This record addresses the following question: at which biaxial strain in the (0001) plane does the strain normal to the plane of Nd2SeO2 (P-3m1) reach 1.79 %, within 0.20 %? The answer is determined by calculations with PBE in VASP. Calculations are available only at the following settings: -2, -1, +1 and +2 %.

The run at +1 %, the first of the series, gives -0.75 %. As a crystal that is stretched in a plane usually gets thinner across it, and the value obtained so far was too low, the search continued with -1 %. The result was 0.75 %.

A linear estimate from the last two results places the target near -2.4 %. The closest setting, -2 %, gives 1.88 %. This is within the tolerance, and the search ends here.